# Target strain normal to the plane of TaNbAl2S8 (C2) and the corresponding biaxial strain in the (001) plane

Calculations with PBEsol in VASP were used to find the biaxial strain in the (001) plane at which TaNbAl2S8 (C2) attains a strain normal to the plane of 2.5 %, within 0.2 %. The settings available for the runs are limited to -3, -1.5, +1.5 and +3 %.

At −1.5 %, the first calculation yielded 1.2 %. The result up to this point was too low. This, together with the fact that a crystal that is stretched in a plane usually gets thinner across it, led to −3 % being calculated next, and 2.6 % was obtained. The target of 2.5 % was thus met within the tolerance, and no further runs were made. Between the runs, exactly 2.5 % is reached by interpolation at about −2.89 %.